**A volume per atom to order: picking from crystals that contain phosphorus**

Which of 15 crystals that contain phosphorus has a volume per atom of 15.4 Å³, within 0.5 Å³? To find out, the volume per atom is calculated with PBEsol+D3(BJ) in Quantum ESPRESSO 7.5, one candidate at a time. The mean atomic masses of all candidates are known from the start:

```
candidate,structure,mean atomic mass (u)
B2PN,Cm,16.7
BP,wurtzite,20.9
AlBP2,P3m1,24.9
Al2InP2N,P3m1,40.8
GaAlP2,P3m1,39.7
GaP,zinc blende,50.3
P3N5,Imm2,20.4
BP,zinc blende,20.9
AlP,zinc blende,29.0
B3As2P,Imm2,35.5
AlInP2,P3m1,50.9
Al2AsP,P3m1,40.0
Al4As3P,Pmm2,45.5
Al2BP2N,P3m1,23.5
InP,zinc blende,72.9
```

The search is guided by earlier results for crystals that contain phosphorus, in which a higher mean atomic mass usually came with a larger volume per atom. The search starts with P3N5, whose volume per atom turns out to be 9.1 Å³. That is too low, so the next candidate should have a higher mean atomic mass: GaAlP2, at 39.7 u. It gives 19.8 Å³. A straight-line estimate from the last two runs calls for a mean atomic mass of around 31.8 u. Next comes AlP, the nearest remaining candidate at 29.0 u, which gives 20.0 Å³. Contrary to the rule of thumb, AlP lands further from the target, a sign that mean atomic mass alone does not decide the outcome. We go on. Since the result is too high, the search turns to BP (wurtzite), whose mean atomic mass is lower at 20.9 u. Its result is 11.3 Å³. A linear estimate from the last two results points to a mean atomic mass near 24.7 u. The closest remaining candidate is AlBP2, with 24.9 u, and its result is 15.4 Å³. The value lies within the tolerance, which makes this crystal the answer to the search.